Determination of the strain along [1-100] under uniaxial stress at which ScTaSbP (P-6m2) attains a specified volume per atom

The question considered is which strain along [1-100] under uniaxial stress brings the volume per atom of ScTaSbP (P-6m2) to 19.895 Å³, with a tolerance of 0.010 Å³. It is answered by PET-OMat-S calculations in UPET 0.3.1. The search is restricted to the computed settings, namely -2.4, -1.2, 0, +1.2 and +2.4 %.

Starting at 0 %, the value obtained is 19.958 Å³. As stretching a crystal usually gives it more volume, and the value obtained so far was too high, the search continued with -2.4 %. The result was 19.835 Å³. From the last two points, a linear estimate puts the target at roughly -1.2 %. The nearest setting is -1.2 %, where the result is 19.898 Å³. With this result the target of 19.895 Å³ is met within the tolerance, and the search ends.